## Finding the pressure that gives WSiC2 (P3m1) a chosen volume per atom

The target is a volume per atom of 11.459 Å³ for WSiC2 (P3m1), with a tolerance of 0.040 Å³. Runs with PET-OMat-S in UPET are made at different values of the pressure until it is met. The accessible settings are limited to 0, 4, 8 and 16 GPa.

At 16 GPa, the first calculation gives 10.940 Å³.

So far the value is too low. The relevant fact is that pressure lowers the volume per atom. Accordingly, 4 GPa is tried next. Its result is 11.458 Å³.

This meets the target of 11.459 Å³ within the tolerance. Two runs were needed in total.